This section looks for the thickness of a film with (001) faces at which the mean nearest-neighbour distance of NbW2 (I4/mmm) is 2.70 Å, within 0.01 Å. All runs use PBE in GPAW. The accessible settings are limited to 4.8, 9.7, 14.5 and 19.4 Å, and no intermediate values can be run.

The search starts at 19.4 Å, which gives 2.73 Å.

With the first run at the end of the available range and its result too high, all remaining candidates lie on one side. 9.7 Å is tried next and gives 2.70 Å. This meets the target of 2.70 Å within the tolerance, and no further runs are needed after two runs.